To identify which of 9 crystals with the zinc-blende structure had a minimum direct gap of 5.04 eV within 0.10 eV, the candidates were calculated individually with r2SCAN+D3(BJ) in GPAW. Structural relaxation had been carried out separately, with PBEsol, prior to these calculations. The candidates are listed below together with their mean atomic mass, which was known in advance.

| candidate | mean atomic mass (u) |
|---|---|
| BP | 20.9 |
| GaSb | 95.7 |
| SiC | 20.0 |
| ZnO | 40.7 |
| CuCl | 49.5 |
| AlSb | 74.4 |
| ZnSe | 72.2 |
| AlP | 29.0 |
| AlAs | 51.0 |

The choice of candidates was guided by earlier results for crystals with the zinc-blende structure, in which the minimum direct gap was mostly smaller where the mean atomic mass was higher.

Starting with CuCl, the calculation gave 1.00 eV. Being too low, the result led to the choice of SiC, a crystal with a lower mean atomic mass of 20.0 u, which yielded 5.08 eV. The search concluded with SiC, whose value of 5.08 eV met the target.